For Cs2TlBiBr6 (Fm-3m), the volume per atom depends on the biaxial strain in the (001) plane. We look for the setting that gives 45.3 Å³, within 0.1 Å³, using PBE in GPAW 26.7.0. Runs can only be made at -0.75, 0, +0.75 and +1.5 %.

Our first run is at 0 %. It yields 44.2 Å³.

Here the result is too low. Since stretching a crystal usually gives it more volume, we can tell where to look rather than guess. The next run uses +0.75 %, and it yields 44.7 Å³.

Drawing a straight line through the last two results, we expect the target near +1.65 %. We run at +1.5 %, the closest setting available, and obtain 45.3 Å³.

This is within the tolerance of the target, so the search ends after three runs.